The mean nearest-neighbour distance of TiCoF6 (P4/mmm) depends on the biaxial strain in the (001) plane. Using r2SCAN in the unnamed plane-wave code, we search for the setting that brings it to 1.8708 Å, within 0.0004 Å. Only the settings -1.6, -0.8, 0, +0.8 and +1.6 % can be used in the calculations.

The run at 0 % serves as a starting point and gives 1.8763 Å.

The value obtained so far is too high. Since stretching a crystal usually moves its atoms apart, the next run uses -1.6 %, which gives 1.8711 Å.

This agrees with the target of 1.8708 Å within the tolerance, which concludes the search after two runs.